The aim is to identify, among 10 crystals that contain arsenic, a crystal whose effective electron mass is 0.51 mₑ within 0.02 mₑ. Candidates are calculated sequentially with TPSS, using VASP.

Values of minimum direct gap for the candidates, as obtained in earlier calculations, are collected below.

| candidate | minimum direct gap (eV) |
|---|---|
| Cs3SbAsCl9 (P3m1) | 2.714 |
| Cs3SbAsI9 (P3m1) | 1.746 |
| Al2InAsP2 (P3m1) | 1.750 |
| Ga3As2P (Imm2) | 0.860 |
| Al2Ga3As5 (I-4m2) | 1.020 |
| Al4SbAs3 (P-43m) | 0.828 |
| MgSnAsP (I2_12_12_1) | 1.002 |
| AlInAs2 (R3m) | 0.608 |
| CsRbAgAsCl6 (F-43m) | 2.406 |
| Cs3SbAsBr9 (P3m1) | 2.221 |

Earlier results for crystals that contain arsenic show that those with a larger minimum direct gap mostly have a larger effective electron mass. This guides the choice of candidates. The first candidate is Al4SbAs3, with a calculated effective electron mass of 0.17 mₑ. The result is too low. The next candidate therefore has a larger minimum direct gap: Al2InAsP2, at 1.750 eV, which gives 0.34 mₑ. A straight line through the last two results places the target at a minimum direct gap of about 2.672 eV. Of the remaining candidates, Cs3SbAsCl9 comes closest, at 2.714 eV, and gives 0.81 mₑ. The last two results, taken on a straight line, reach the target at a minimum direct gap of approximately 2.099 eV. The candidate closest to this value is Cs3SbAsBr9 (2.221 eV), for which the result is 0.51 mₑ. The value is within the tolerance of the target, so this is the crystal that was looked for, and four runs were needed.